# Adjusting shear strain between [110] and [001] to reach a target mean nearest-neighbour distance in Ba3ZrTi2O9 (P4/mmm)

Calculations at the PBEsol level in VASP are used here to find at which shear strain between [110] and [001] the mean nearest-neighbour distance of Ba3ZrTi2O9 (P4/mmm) equals 2.148 Å, within 0.001 Å. We can run the calculations at 0, +1.5, +3 and +4.5 %, and at no other settings.

Starting at 0 %, the calculation gives 2.158 Å. Starting from an end setting gave a result that is too high. The search therefore proceeds in the one direction left open, to +1.5 %, where the result is 2.155 Å.

A straight line through the last two runs reaches the target at about +5.0 %. The nearest available setting is +4.5 %, which gives 2.149 Å. The search is complete after three runs, since the value meets the tolerance.